It was to be determined at which share of As replaced by P the lattice parameter c of Al5Sb2As3 (C2) comes to 9.362 Å within 0.010 Å. Calculations were performed with GPAW 26.7.0 at the PBE level. For this search, computations are limited to the settings 0, 33.3, 66.7 and 100 %.

The first run, at 33.3 %, gave 9.273 Å. The first value lies below the target. To establish which way to proceed, a second run was carried out at 100 %. The result was 9.118 Å. The value moved away from the target with the last step. A run at 0 %, on the opposite side, gave 9.359 Å. This lies within the tolerance, and the search is ended.